**Screening of crystals that contain molybdenum for a target volume per atom**

The aim of this search is to identify, among 14 crystals that contain molybdenum, one whose volume per atom equals 14.303 Å³ to within 0.400 Å³. Each candidate was calculated individually with MACE at the MACE-MPA-0 level.

Known values of mean atomic mass for the candidates are collected in the table below.

\begin{tabular}{lr}
\hline
candidate & mean atomic mass (u) \\
\hline
WMo (Cmm2) & 140 \\
CeMoSi (P4/nmm) & 88 \\
MoN (wurtzite) & 55 \\
NbW2Mo3 (Amm2) & 125 \\
RuMoN2 (P-3m1) & 56 \\
Hf4MoN5 (R-3m) & 88 \\
ReMo2O9 (P-3m1) & 44 \\
W3MoO12 (Pmmm) & 52 \\
Ag6Mo (Fm-3m) & 106 \\
WMoN2 (Pmm2) & 77 \\
Nb3W2Mo (P3m1) & 124 \\
MoGe2 (I4/mmm) & 80 \\
TaMo3 (Pm-3n) & 117 \\
Nb3MoSi4 (Pm) & 61 \\
\hline
\end{tabular}

Earlier results for crystals that contain molybdenum show that those with a higher mean atomic mass mostly have a larger volume per atom, and this trend was used to guide the choice of candidates.

We began with WMo, obtaining a volume per atom of 15.855 Å³. The value lies above the target. The next candidate, NbW2Mo3, has a lower mean atomic mass of 125 u and yields 16.177 Å³. That NbW2Mo3 lies further from the target than expected shows that the mean atomic mass is not all that matters. As the result exceeds the target, we turned to Ag6Mo, whose mean atomic mass is lower (106 u). The calculated value is 19.625 Å³. The calculation for Ag6Mo runs counter to the rule of thumb, indicating that factors other than the mean atomic mass also play a role. Being above the target, this result points to a lower mean atomic mass. W3MoO12, with 52 u, was therefore calculated next and gives 14.364 Å³. This crystal meets the requirement, and no further candidates were examined.